**Finding the thickness of a film with (11-20) faces at which AlBPN (P3m1) reaches a target ionisation energy**

At which thickness of a film with (11-20) faces does the ionisation energy of AlBPN (P3m1) reach 5.0 eV, within 0.1 eV? This section answers the question with TPSS calculations in VASP. Before these calculations, all structures were relaxed with HSE06. Calculations are available only at 4.7, 6.3, 7.9 and 9.5 Å.

The initial run is made at 4.7 Å and gives 5.4 eV.
A value that is too high at the extreme setting of the range leaves only one direction open. The search continued with 6.3 Å and obtained 5.3 eV.
Moving further in the same direction, to 7.9 Å, gives 5.2 eV.
The last step went in the right direction but not far enough, so the next run is made further on, at 9.5 Å. It gives 5.0 eV.
This satisfies the tolerance around the target 5.0 eV, and the search concludes after four runs.

The following table summarises every run discussed above, listed in the order of execution.

| thickness (Å) | ionisation energy (eV) |
|---|---|
| 4.7 | 5.4 |
| 6.3 | 5.3 |
| 7.9 | 5.2 |
| 9.5 | 5.0 |